Among 13 crystals of space group Cm that contain nitrogen, one was sought whose effective electron mass came to 0.127 mₑ, to within 0.010 mₑ. The candidates were calculated one by one with PBEsol, using SIESTA.

Values of the minimum direct gap, known for each candidate from earlier work, are given in the table below.

```
candidate   minimum direct gap (eV)
SiGeSnN4                        1.1
AlGa2N3                         2.6
Al2GaN3                         3.3
Sc2InBN4                        1.0
YScGaN3                         2.5
Al3Ga3P2N4                      2.5
Ga2InBN4                        1.1
AlGaIn2N4                       0.9
Al2Ga3InN6                      1.9
Al2InN3                         1.8
YGaInN3                         1.9
Al3In2P4N                       0.7
Sc3AlInN5                       1.7
```

Earlier results for crystals of space group Cm that contain nitrogen had shown that those with a larger minimum direct gap mostly had a larger effective electron mass, and this guided the choice. Starting with Al2GaN3, the calculation gave 0.265 mₑ. Since the result was too high, the search moved to YScGaN3, a crystal with a smaller minimum direct gap of 2.5 eV. Its value was 0.502 mₑ. With YScGaN3, the search moved away from the target, contrary to the rule of thumb. The minimum direct gap clearly did not account for everything, and the search continued. As the value was above the target, AlGaIn2N4 was calculated next, having a smaller minimum direct gap, 0.9 eV. It gave 0.123 mₑ. This result met the target of 0.127 mₑ within the tolerance, so the crystal sought had been identified after three runs.